For Ba3SrNb2O9 (P-3m1), the share of Ba replaced by Ca is varied until the lattice parameter a comes within 0.02 Å of 5.92 Å, with each setting calculated in CP2K at the PBEsol level. Only the settings 0, 33.3, 66.7 and 100 % are available for runs.

The initial setting is 66.7 %, for which the calculation gives 5.79 Å.

With the value too low and the direction unknown, the next run is placed at 100 %, where 5.66 Å is found.

A straight line through the last two runs reaches the target at about 33 %. The nearest available setting, 33.3 %, is used next and gives 5.86 Å.

From a linear estimate based on the last two results, the target is expected near 13 %. The closest setting that can be used is 0 %, where 5.96 Å is obtained.

No setting meets the tolerance. The target of 5.92 Å lies between the results for the neighbouring settings 0 % and 33.3 %, but neither result is close enough. The closest is 0 %, with 5.96 Å. A straight line between the two results reaches the target at about 13 %.